### Searching crystals that contain bromine for a wanted band gap

We are looking for a crystal among 11 crystals that contain bromine whose band gap is 1.42 eV to within 0.20 eV. The band gap is calculated for one candidate after another, using MS2 in VASP. Before these calculations, the structures had been relaxed with another method, PBE. For each candidate we already know the mean atomic mass, as the following table shows.

```
candidate            mean atomic mass (u)
ZnHgAsBr (P3m1)                    105.20
NiHgAsBr (P3m1)                    103.53
KAgIBr (R3m)                        88.44
CuAgIBr (R3m)                       94.56
NiH4BrClO2 (Cm)                     23.34
Cs2CaSnBr6 (P4/mmm)                 90.40
Ni2BrN (P3m1)                       52.82
K4Br3Cl (Pm-3m)                     53.94
Cu2IBr (Pmc2_1)                     83.47
Li4Br3Cl (Pm-3m)                    37.87
Rb4Br3Cl (Pm-3m)                    77.13
```

A useful guide here comes from earlier results for crystals that contain bromine. In these, a higher mean atomic mass is mostly found together with a smaller band gap, and we chose candidates accordingly. The first candidate is CuAgIBr, and its band gap comes out as 0.87 eV. That is too low. The next candidate should have a lower mean atomic mass, so we choose KAgIBr, with 88.44 u, and obtain 2.53 eV. The last two results define a straight line, which meets the target at a mean atomic mass of about 92.53 u. Of the remaining candidates, Cs2CaSnBr6 with 90.40 u is nearest to this, and it gives 1.41 eV. This is the crystal we were looking for, so the search ends here after three runs.